This section determines, by SevenNet-l3i5 calculations in SevenNet, the biaxial strain in the (0001) plane for which the strain normal to the plane of Zn5Hg2TeS6 (R3m) is -0.654 %, within 0.200 %. No settings other than -2, -1, +1 and +2 % are accessible to calculation.

The search begins at +2 %, where the result is -1.499 %.

At this stage the result was too low. It is known that a crystal that is stretched in a plane usually gets thinner across it. Accordingly, the search moved to -1 %, where the calculated value was 0.776 %.

Drawing a straight line through the two latest results gives about +0.9 % for the target. The run is made at +1 %, the nearest available setting, and yields -0.753 %.

This satisfies the tolerance. In total the search comprised three runs.

All calculations described above are summarized below in chronological order.

```
strain (%)  normal strain (%)
2                      -1.499
-1                      0.776
1                      -0.753
```